The pressure at which TaNbCo5Ru (Pmm2) attains a given mean nearest-neighbour distance

The question is at which pressure the mean nearest-neighbour distance of TaNbCo5Ru (Pmm2) reaches 2.547 Å, within 0.001 Å. Calculations with PET-MAD-S 1.6 in UPET answer it. No settings other than 0, 2.5, 5 and 7.5 GPa were accessible to the calculations.

A first calculation at 7.5 GPa gives 2.530 Å. The value so far is too low. Since pressure usually brings the atoms closer together, the next setting is 2.5 GPa, which gives 2.547 Å. This is close enough to the target, and two runs suffice.